### The transverse strain of TaFeO4 (I-4m2) as a function of strain along [100] under uniaxial stress

The aim of this series is to determine at which strain along [100] under uniaxial stress the transverse strain of TaFeO4 (I-4m2) reaches -0.56 %, within 0.06 %. Calculations with PET-OMat-S in UPET 0.3.1 are used to answer this. It should be noted that results can be obtained only at -1.6, -0.8, +0.8 and +1.6 %.

The initial run was made at -0.8 % and produced 0.32 %. It is established that a crystal that is stretched in one direction usually shrinks across it. Given that the value so far is too high, the next setting to examine is +1.6 %, and its result is -0.56 %. The result is within the tolerance, so no further runs are required.